Screening crystals of space group R3m that contain tin for a prescribed density

Calculations with PBEsol in the unnamed plane-wave code are used to search 13 crystals of space group R3m that contain tin for one with a density of 11.86 g/cm³, within 0.20 g/cm³. Only one candidate is calculated at a time.

Values of mean atomic mass, already available for all candidates, are listed here.

\begin{tabular}{lr}
\hline
candidate & mean atomic mass (u) \\
\hline
SiGe4Sn5 & 91 \\
ZrTiSnPbO6 & 56 \\
Sc2Al2SnC2 & 41 \\
MnZn4Sn & 73 \\
Si3Ge5Sn2 & 68 \\
Co3Cu3Sn2 & 76 \\
AgAuSn & 141 \\
ZrSnO3 & 52 \\
ZrSnSe3 & 89 \\
ZnSnAsP & 72 \\
Ge4Sn5Pb & 109 \\
ZrSnS3 & 61 \\
Si5Ge2Sn & 51 \\
\hline
\end{tabular}

Earlier results for crystals of space group R3m that contain tin show a tendency for a higher mean atomic mass to go with a higher density, and this tendency guides the search.

The first candidate is ZnSnAsP, and its density is found to be 5.11 g/cm³.

Since the result falls short of the target, the next candidate should have a higher mean atomic mass. AgAuSn is chosen (141 u), and 11.93 g/cm³ is obtained.

Since the target of 11.86 g/cm³ is met within the tolerance, this crystal is taken as the answer.